For HfSeS (single layer), the share of Se replaced by Te is sought at which the electron affinity comes to 4.99 eV within 0.01 eV. The runs use PBE in CP2K 2026.2. Calculations are available only at the following settings: 0, 33.3, 50, 83.3 and 100 %.

Starting at 33.3 %, the value comes out as 5.06 eV.

The result lies above the target, and one run cannot show which way to move. The run at 50 % gives 5.00 eV. With this value inside the tolerance, the search is complete after two runs.